Calculations with SevenNet-l3i5 in SevenNet determine which strain along [1-100] under uniaxial stress brings the volume per atom of BaZrS2 (R-3m) to 23.653 Å³, within 0.006 Å³. For this search, runs are limited to 0, +0.75, +1.5 and +2.25 %.

The search starts at 0 %, which gives 23.608 Å³. So far the result is too low. It is known that stretching a crystal usually gives it more volume. The next setting is therefore +0.75 %, and it yields 23.649 Å³. This meets the target of 23.653 Å³ within the tolerance, and the search is complete after two runs.